SiGe3O8 (R-3): adjusting strain along [1-100] under uniaxial stress to reach a required transverse strain

We seek the strain along [1-100] under uniaxial stress for which the calculated transverse strain of SiGe3O8 (R-3) equals 0.394 % within 0.040 %. All runs use PBEsol in GPAW. Only the settings -1.6, -0.8, +0.8 and +1.6 % can be computed.

A first calculation at +1.6 % gives −0.370 %. So far the value is too low. It is known that a crystal that is stretched in one direction usually shrinks across it. The search therefore moves to +0.8 %, with the result −0.188 %.

A linear estimate gives about −1.76 %. The next run uses the nearest available setting, −1.6 %, and yields 0.405 %. This is within the tolerance, so the search ends.